### SnO (Pmn2_1): adjusting biaxial strain in the (100) plane to reach a chosen volume per atom

We look for the biaxial strain in the (100) plane that gives SnO (Pmn2_1) a volume per atom of 18.70 Å³, to within 0.03 Å³, using r2SCAN+rVV10 in VASP. We can run the calculations only at -1.5, -1, -0.5 and 0 %.

We start at 0 % and get 18.88 Å³. We know that stretching a crystal usually gives it more volume. With the value too high, the next setting is -1 %, and it returns 18.53 Å³. The linear estimate from the last two runs points to -0.51 %. We run at -0.5 %, the closest setting we have, and get 18.70 Å³. The value is close enough to 18.70 Å³, so the search closes after three runs.